**A search over crystals of space group I-4m2 for a target effective hole mass**

Here is the question. Which of these 15 crystals of space group I-4m2 has an effective hole mass of 0.555 mₑ, within 0.100 mₑ? We calculate the effective hole mass one candidate at a time, with PBE in GPAW 26.7.0. One point on the geometry. The structures come from an earlier relaxation with PBEsol.

Earlier calculations already give the band gap for each candidate. The table shows them.

| candidate | band gap (eV) |
|---|---|
| Al3AsP2 | 1.5 |
| AlIn2AsP2 | 0.9 |
| HfSi2SnO8 | 3.0 |
| Ga3AsP2 | 1.4 |
| ScTaSi2O8 | 3.7 |
| YNbO4 | 1.9 |
| In3AsP2 | 0.3 |
| Al2InN3 | 1.8 |
| HfSi2GeO8 | 1.6 |
| AlGa2As2P | 1.4 |
| BaLiGaP2 | 0.4 |
| Y2AsPO8 | 4.4 |
| ZrHfSiGeO8 | 4.8 |
| KMnAgS2 | 0.7 |
| Al2GaSb3 | 0.8 |

For crystals of space group I-4m2, a larger band gap mostly goes with a larger effective hole mass. That is what earlier results show. So it guides which candidate we pick.

Take Ga3AsP2 first. It gives 0.177 mₑ. Too low. We move to Al2InN3, whose band gap is larger at 1.8 eV. That gives 0.509 mₑ. That result falls inside the tolerance. The search ends here with this crystal, after two runs.